At which biaxial strain in the (001) plane does Ga2AsP (P-4m2) have a mean nearest-neighbour distance of 2.367 Å, within 0.002 Å? This is determined with PET-OMat-S+D3(BJ) calculations in UPET. Only the following settings are available for runs: -4.5, -3, -1.5 and 0 %.

The first run, at 0 %, gives 2.393 Å.
Stretching a crystal usually moves its atoms apart. As the value is too high, -3 % is the next setting to try. It gives 2.367 Å.
The target is met within the tolerance, which ends the search.